# Screening crystals that contain zinc by minimum direct gap

I searched 14 crystals that contain zinc for a minimum direct gap of 2.64 eV, with a tolerance of 0.10 eV, calculating one candidate at a time with LAK in VASP. All geometries had been relaxed with PBE before I ran these calculations.

The table below gives the known mean atomic mass of each candidate.

```
candidate,structure,mean atomic mass (u)
Zn3Cd5Te8,Cm,111.2
ZnCdSn2O6,R3,51.1
ZnSn2O5,Cmcm,47.8
Mg7ZnO8,P2/m,22.7
Zn2TeSe,P-4m2,84.3
ZnCd3Hg2Se5S,P3m1,102.6
Mg2Zn3O5,R3m,32.5
Mg2Zn5CdTe8,R3m,94.3
Li2Zn2AsP,R3m,41.8
Mg3ZnO4,R3m,25.3
TiZnBi2,P3m1,132.8
Sr2ZnMoO6,Fm-3m,43.3
ZnCd5Se5S,Pm,87.9
ZnCdO2,P3m1,52.4
```

In earlier results for crystals that contain zinc, the ones with a higher mean atomic mass mostly had a smaller minimum direct gap, which is what I used here.

The first run, on Mg2Zn3O5, gives 2.04 eV.

To bring the value up, Mg7ZnO8 is chosen for its lower mean atomic mass (22.7 u). Result: 4.64 eV.

Fitting a straight line to the last two results, the target should be at a mean atomic mass of roughly 30.2 u. The closest remaining candidate is Mg3ZnO4 (25.3 u), which gives 3.22 eV.

Short answer: I didn't find one. Based on the results so far and the rule behind the search, the crystal should have a mean atomic mass between 25.3 u and 32.5 u, and I have no untried candidate in that range. For reference, the closest was Mg3ZnO4 with 3.22 eV.